At which pressure does the lattice parameter a of Hf2SiC (R-3m) reach 3.292 Å, within 0.003 Å? Calculations with PBE in GPAW are used to answer this question. Calculations are available only at the following settings: 0, 2, 4 and 8 GPa.

At 0 GPa, the starting point, the calculation returns 3.306 Å.

It is well established that pressure usually shortens the lattice parameters. As the current result was too high, the setting 4 GPa was the sensible next choice, and it returned 3.280 Å.

A straight line through the last two runs reaches the target at about 2.2 GPa. The nearest available setting is 2 GPa, which gives 3.292 Å.

This meets the target within the tolerance, and three runs were needed in all.